Our question: at what strain along [100] under uniaxial stress does the band gap of Li4ZrS3O (Cmc2_1) reach 3.018 eV, within 0.004 eV? We answer it with r2SCAN calculations in GPAW. Keep in mind where the structures come from. They were relaxed earlier with PBE. Our choice is limited to -1.6, -0.8, 0, +0.8 and +1.6 %. Any other setting is outside what we can compute.

First try: 0 %. This gives 2.981 eV. The result lies below the target. One run gives no direction, so we test +1.6 %. That gives 2.928 eV.

A linear estimate from the last two runs puts the target near -1.12 %. We take the closest setting we have, -0.8 %. The result is 3.006 eV. The last step went the right way, but not far enough. So we go further, to -1.6 %. It gives 3.027 eV. No setting reaches the target. The target of 3.018 eV lies between the results for -1.6 % and -0.8 %, which are neighbours, but neither is within the tolerance. The closest is -1.6 %, with 3.027 eV. A straight line between the two results reaches the target at about -1.26 %.

Below, each run appears once, in the order in which it was made.

| strain (%) | band gap (eV) |
|---|---|
| 0 | 2.981 |
| 1.6 | 2.928 |
| -0.8 | 3.006 |
| -1.6 | 3.027 |